Tuning the band gap of Al2InP3 (Pmm2) through the biaxial strain in the (010) plane

The band gap of Al2InP3 (Pmm2) is to be brought to 1.249 eV, within 0.030 eV, by choosing the biaxial strain in the (010) plane. Calculations use PBE in VASP. Only the settings -3.6, -2.4, -1.2 and 0 % are available for calculation.

Run 1 is at -1.2 % and gives 1.437 eV. The value is too high. The direction is not yet known, so a further run is made at -2.4 %. It yields 1.245 eV. The deviation from 1.249 eV is within the tolerance. In total, the search took two runs. An interpolation between the runs gives about -2.38 % for exactly 1.249 eV.